At which pressure does the mean nearest-neighbour distance of Nb4Pd3P8 (P-4m2) come to 2.4847 Å, within 0.0020 Å? Calculations with SevenNet-0 in SevenNet are used to answer this. Only the settings 0, 3, 6, 9 and 12 GPa were available for the runs.

With the setting at 6 GPa, the first result is 2.5055 Å. So far the result is too high, and because pressure usually brings the atoms closer together, the search moves to 12 GPa. There the calculation gives 2.4855 Å. Here the target of 2.4847 Å is met within the tolerance, after two runs in total.